# Target formation energy among crystals that contain scandium

The search covers 11 crystals that contain scandium and looks for a formation energy of −2.61 eV/atom within 0.10 eV/atom. Each candidate is calculated in turn with r2SCAN in the unnamed plane-wave code.

The table lists the mean nearest-neighbour distance for each candidate, taken from earlier calculations.

| candidate | structure | mean nearest-neighbour distance (Å) |
|---|---|---|
| YSc3Ga2N6 | P3m1 | 2.225 |
| Sc2GaInO6 | P-6m2 | 2.030 |
| YSc2Cu3O6 | C2/m | 1.906 |
| La3Sc | Imm2 | 3.487 |
| SrSc2ZrO6 | R32 | 2.046 |
| ScTaNb2Re2 | Imm2 | 2.791 |
| ScTi2N | P6_3/mmc | 2.341 |
| Sc4AlInN6 | C2 | 2.173 |
| Sc4InBN6 | P3m1 | 1.974 |
| LuScSi2O7 | C2 | 1.721 |
| ScTaPb2O6 | Amm2 | 2.038 |

Within crystals that contain scandium, candidates with a larger mean nearest-neighbour distance have mostly shown a higher formation energy in earlier results, which directs the selection. The search starts with Sc4InBN6, whose formation energy comes out as −1.21 eV/atom. To lower the result, LuScSi2O7 is tried, with a smaller mean nearest-neighbour distance of 1.721 Å. It gives −3.47 eV/atom. The last two results give a linear estimate of about 1.817 Å for the mean nearest-neighbour distance, so YSc2Cu3O6, at 1.906 Å, is next. It gives −2.59 eV/atom. This is the crystal being looked for. The search ends after three runs.